## Determination of the share of C replaced by Si at which CN (Pnnm) attains a specified formation energy

The share of C replaced by Si at which the formation energy of CN (Pnnm) reaches 0.1898 eV/atom, within 0.0100 eV/atom, is sought. It is determined by calculations with PBEsol in the unnamed plane-wave code. No settings other than 0, 25, 50, 75 and 100 % are available for runs.

Starting at 75 %, the calculation yields −0.4672 eV/atom. As the result is too low and a single run does not indicate the direction, a second calculation is performed at 25 %, yielding 0.1552 eV/atom. Since the target was approached but not reached, the search is continued to 0 %, where 0.2161 eV/atom is obtained. The results for 0 % and 25 %, two adjacent settings, bracket the target of 0.1898 eV/atom, yet neither lies within the tolerance, so no setting can be given. Of the two, 0 % comes closest, with 0.2161 eV/atom. The target is reached at about 11 % when a straight line is drawn between the two results.

The runs described above are listed below in the order in which they were carried out.

```
share replaced (%)	formation energy (eV/atom)
75	-0.4672
25	0.1552
0	0.2161
```